This part looks for the pressure that gives CuAg2Sn (P3m1) a density of 10.025 g/cm³, within 0.080 g/cm³. All runs use r2SCAN in VASP. We can only run the calculation at 0, 5, 10 and 20 GPa.

To begin with, we calculate at 5 GPa and get 9.597 g/cm³.

With the value too low at this point, the physics helps: pressure raises the density. Following that, the next setting is 10 GPa, which gave 9.997 g/cm³. The run at 10 GPa gives 9.997 g/cm³, which meets the target. The search took two runs.